The task is to find, among 11 crystals that contain iridium, one whose density of states near the Fermi level is 0.876 states/eV per atom to within 0.040 states/eV per atom. Each candidate is calculated in turn with PBE in VASP. A relaxation with PBEsol preceded these calculations and provided the crystal structures.

To guide the search, we use the mean atomic mass of each candidate, which is already available:

| candidate | structure | mean atomic mass (u) |
|---|---|---|
| CuIr2 | I4/mcm | 149.3 |
| Ni2Cu2Ir | I4/mmm | 87.3 |
| PtIr | Pmmn | 193.7 |
| NiPd2IrGe2 | P-6m2 | 101.5 |
| PdIr5SiGe2 | Amm2 | 137.9 |
| Ti2PdIrSi4 | Pm | 63.3 |
| PdIr | P-3m1 | 149.3 |
| IrRuSi4 | R-3m | 67.6 |
| Cu5Ir | C2/m | 85.0 |
| RhIr3 | I4/mmm | 169.9 |
| CoIr | P-3m1 | 125.6 |

Among crystals that contain iridium, a higher mean atomic mass mostly goes with a higher density of states near the Fermi level, according to earlier results. This helps us choose the next candidate. We start with IrRuSi4. The calculation gives 0.405 states/eV per atom. Too low. We therefore choose CoIr, whose mean atomic mass is higher (125.6 u), and find 1.037 states/eV per atom. From a straight line through the last two results we estimate a mean atomic mass of 110.8 u. The nearest candidate left is NiPd2IrGe2, with 101.5 u, giving 0.489 states/eV per atom. After three runs, the search ends without finding the crystal. The rule we followed and the values already computed point to a mean atomic mass somewhere between 101.5 u and 125.6 u. None of the remaining candidates lies in that window. Of all the results, that of CoIr came closest, at 1.037 states/eV per atom.